## Finding a target minimum direct gap among crystals of space group Cm

We look among 14 crystals of space group Cm for one with a minimum direct gap of 0.244 eV, within 0.050 eV. The minimum direct gap is calculated with PBEsol in Quantum ESPRESSO 7.5, one candidate after another. We begin from the formation energy of the candidates, taken from earlier calculations and given in the table that follows.

```json
[
  {"candidate": "ZnSnO3", "formation energy (eV/atom)": -1.454},
  {"candidate": "Ba2SrTi3O9", "formation energy (eV/atom)": -3.235},
  {"candidate": "Al6SbAsP4", "formation energy (eV/atom)": -0.454},
  {"candidate": "K3Na3Cu6As4", "formation energy (eV/atom)": -0.238},
  {"candidate": "ZrHfW2N4O4", "formation energy (eV/atom)": -1.763},
  {"candidate": "Y3Al3Ga2N8", "formation energy (eV/atom)": -1.057},
  {"candidate": "Ga5As4P", "formation energy (eV/atom)": -0.328},
  {"candidate": "MgZnPb3Te5", "formation energy (eV/atom)": -0.386},
  {"candidate": "AlIn2B2P5", "formation energy (eV/atom)": -0.155},
  {"candidate": "Al2In4Sb2AsP3", "formation energy (eV/atom)": -0.210},
  {"candidate": "AlGa3In2As6", "formation energy (eV/atom)": -0.267},
  {"candidate": "AlGa2AsP2", "formation energy (eV/atom)": -0.422},
  {"candidate": "Zn5CdO6", "formation energy (eV/atom)": -1.377},
  {"candidate": "MgZn3Hg2Te6", "formation energy (eV/atom)": -0.349}
]
```

Among crystals of space group Cm, a higher formation energy mostly goes with a smaller minimum direct gap, as earlier results show. This tells us which candidates to try first.

We begin with Ba2SrTi3O9, whose minimum direct gap comes out at 2.366 eV. This is too high, so the next candidate should have a higher formation energy. We take Ga5As4P, with a formation energy of -0.328 eV/atom, and obtain 0.670 eV. Too high. Following the rule of thumb, we move to a higher formation energy and calculate AlIn2B2P5 (-0.155 eV/atom), which gives 0.212 eV. Since the result falls within the tolerance, the search ends with this crystal.